Finding a crystal with a specified ionisation energy among films that contain boron

For 10 films that contain boron, the aim is to find one with an ionisation energy of 5.37 eV (tolerance 0.07 eV). The ionisation energy was obtained one candidate at a time, using LAK in VASP. The structures used were not relaxed with the present method but had been relaxed earlier with PBEsol.

Earlier calculations provide band gap for all candidates, as summarised below.

```
candidate,crystal structure,film,band gap (eV)
AlB3PN3(010),Cm,7.0 Å,1.291
B3AsP2(110),–,"10 Å, As at the surface",0.954
AlBN2(11-20),P3m1,8.6 Å,3.054
B2PN(11-20),R3m,8.7 Å,0.702
B3BiSbAs(11-20),P3m1,7.3 Å,0.508
BN(110),–,"8 Å, B at the surface",3.316
BAs(110),zinc blende,16.9 Å,0.719
BP(110),–,"10 Å, P at the surface",0.952
AlB2N3(110),–,"8 Å, Al at the surface",0.330
LiBeBO3(010),P-1,11.9 Å,5.208
```

Earlier results for films that contain boron indicate that those with a larger band gap mostly have a higher ionisation energy, and the choice was guided by this.

The search begins with LiBeBO3(010). Its ionisation energy comes out as 6.46 eV. As the result is above the target, BN(110) was chosen next for its smaller band gap (3.316 eV). This gives 6.85 eV. Against expectation from band gap, the result for BN(110) is further off. Thus band gap is not all that counts, and the search proceeds. To bring the result down, B3AsP2(110) was tried, having a smaller band gap of 0.954 eV. It gives 5.49 eV. A straight line through the last two results puts the target at a band gap of about 0.746 eV. Of the remaining candidates, BAs(110) comes nearest (0.719 eV), and it gives 5.33 eV. With the target of 5.37 eV matched within tolerance, the search ends at this crystal after four runs.